The search covers 10 crystals of space group P-6m2 that contain oxygen and stops at one whose longitudinal speed of sound is 5.6 km/s, within 0.1 km/s. Calculations use MACE-MPA-0+D3(BJ) in MACE 0.3.16, one candidate per run.

Values of the volume per atom, known from earlier calculations, are available for every candidate:

| candidate | volume per atom (Å³) |
|---|---|
| Lu2GaInO6 | 12.85 |
| Sc2GaInO6 | 12.19 |
| Ga2InCuO4 | 12.13 |
| Lu2GaBiO6 | 13.87 |
| MgSc2SiO6 | 10.69 |
| ScAlBi2O6 | 13.71 |
| Lu2ScGaO6 | 12.44 |
| Y2GaInO6 | 13.51 |
| Y2ScAlO6 | 12.74 |
| ScAlIn2O6 | 12.05 |

Among crystals of space group P-6m2 that contain oxygen, a larger volume per atom mostly goes with a lower longitudinal speed of sound, according to earlier results. This guides the choice of candidates.

1. The first candidate is Ga2InCuO4, with a longitudinal speed of sound of 5.9 km/s.
2. The result lies above the target. Next is Lu2ScGaO6, whose volume per atom of 12.44 Å³ is larger, and the calculation gives 6.0 km/s.
3. Contrary to the rule of thumb, Lu2ScGaO6 lies further from the target, which shows that volume per atom alone does not decide. The search goes on. Since the value is above the target, a crystal with a larger volume per atom is chosen next. This is Lu2GaInO6, at 12.85 Å³, and it gives 5.6 km/s.

The result is close enough to the target, and the search stops at this crystal.